## Finding the pressure that gives Ba2ZrTiO6 (P4/mmm) a chosen lattice parameter c

For Ba2ZrTiO6 (P4/mmm), the pressure is sought at which the lattice parameter c comes to 7.897 Å (within 0.008 Å). The runs use rigid-ion Morse in LAMMPS. The accessible settings are limited to 0, 3, 6 and 12 GPa.

The first run, at 3 GPa, gives 8.010 Å. The result so far is too high. As pressure usually shortens the lattice parameters, the search moves to 12 GPa, which yields 7.896 Å. The result is close enough to 7.897 Å, and the search is complete after two runs.